We search among 13 crystals that contain indium for a crystal with a band gap of 2.745 eV, within 0.100 eV. We calculate the band gap for one candidate at a time with PBEsol in Quantum ESPRESSO 7.5.

All candidates come with a known mean atomic mass, given in the following table.

| candidate | mean atomic mass (u) |
|---|---|
| In3IBr2 (P-6m2) | 105.2 |
| Y6ScInN8 (P2/m) | 50.3 |
| Ga4In2AsP5 (Cm) | 61.5 |
| AlIn4SbP4 (I-4) | 73.2 |
| GaIn5Sb6 (P3m1) | 114.5 |
| In2SiGeO7 (Cm) | 40.2 |
| Y3Ga2InN6 (Cm) | 50.4 |
| Na4VInO6 (Cm) | 29.5 |
| Al10GaInP6N6 (P1) | 30.2 |
| Y2InPdGe4 (P4/mmm) | 86.2 |
| Y2InPdPb4 (P4/mmm) | 153.5 |
| Na2InH4ClO4 (P4/nmm) | 22.0 |
| Al2In2BAs5 (Cm) | 66.9 |

The choice of candidates follows a trend seen in earlier results for crystals that contain indium. In these, a higher mean atomic mass usually comes with a smaller band gap. Our first calculation, for GaIn5Sb6, gives 0.000 eV. To bring the value up, we move to Na2InH4ClO4, which has a lower mean atomic mass (22.0 u). Its result is 3.373 eV. From a straight line through the two most recent results, the target corresponds to a mean atomic mass of about 39.2 u. The closest remaining crystal is In2SiGeO7 (40.2 u), with a result of 2.513 eV. A straight line through the last two results puts the target at a mean atomic mass of about 35.3 u. Of the remaining candidates, Al10GaInP6N6 comes closest (30.2 u) and gives 0.000 eV. Against expectation, the result for Al10GaInP6N6 is further from the target, so the mean atomic mass gives only partial guidance. We keep searching. A lower mean atomic mass should raise the result, so we calculate Na4VInO6, with 29.5 u, and find 2.714 eV. The value matches the target of 2.745 eV within the tolerance, so this crystal ends the search after five runs.